Bi2Sb4Te8Se (Cm): density controlled by biaxial strain in the (100) plane

This entry determines the biaxial strain in the (100) plane at which the density of Bi2Sb4Te8Se (Cm) reaches 6.49 g/cm³, within 0.01 g/cm³, using r2SCAN+D3(BJ) calculations in VASP 6.6.1. Calculations are available only at the following settings: 0, +1.5, +3 and +4.5 %.

The search begins at 0 %, with a result of 6.76 g/cm³. The value so far is too high. Since stretching a crystal usually lowers its density, the next setting is +3 %, on the side this points to. It gives 6.56 g/cm³.

A straight line through the last two runs reaches the target at about +4.0 %. The nearest available setting is +4.5 %, which gives 6.49 g/cm³. With that, the result lies within the tolerance, and the search stops after three runs.